**Finding the strain along [100] under uniaxial stress at which HfSnTe2Se2 (C2) reaches a given volume per atom**

Our task is to locate the strain along [100] under uniaxial stress that brings the volume per atom of HfSnTe2Se2 (C2) to 38.729 Å³, within 0.040 Å³, by means of PBE calculations in VASP. Only the settings -1.5, -0.75, 0, +0.75 and +1.5 % may be used for runs. Intermediate values are not accessible.

At 0 %, the initial run gives 38.358 Å³. As the value found so far is too low and stretching a crystal usually gives it more volume, the search continues with +1.5 %. The result at this setting is 38.733 Å³. This value is close enough to 38.729 Å³, and the search is complete after two runs.